The task was to find the biaxial strain in the (0001) plane at which the density of AuSn (NiAs type) reached 11.233 g/cm³, within 0.040 g/cm³. This was answered with calculations using PBEsol in the unnamed plane-wave code. The available settings were -2.4, -1.2, 0, +1.2 and +2.4 %, and no runs were made at other values.

At +1.2 %, the first calculation gave 11.446 g/cm³. So far the value had been too high. It is established that stretching a crystal usually lowers its density, so +2.4 % was chosen for the next run, and it gave 11.254 g/cm³. This was close enough to the target, and we stopped the search at that point.